**Lattice parameter a of CaSe (rock salt) as a function of share of Se replaced by Te**

This section finds the share of Se replaced by Te giving CaSe (rock salt) a lattice parameter a of 6.00 Å, within 0.02 Å, using PBEsol calculations in VASP. Runs exist for 0, 25, 50, 75 and 100 % only. Other settings are not covered.

At 0 %, the first calculation yields 5.88 Å.

The search started at an end of the setting range. That run gave a value below the target, so the remaining candidates all lie on one side of it. 25 % is next and gives 6.00 Å. That lies within the tolerance, so no further runs are made.